### The film height of TaSn3Se8 (single layer) as a function of biaxial strain in its plane

For TaSn3Se8 (single layer), we need the biaxial strain in its plane at which its film height comes to 3.103 Å within 0.006 Å. We find it with PBEsol runs in VASP 6.6.1. Runs can only be done at 0, +1, +2 and +3 %.

We start at 0 % and obtain 3.178 Å.

Because the first run already sat at one end of the range and came out too high, the search can only move to one side. With +2 %, the result is 3.104 Å. Since this falls within the tolerance, no further run is needed.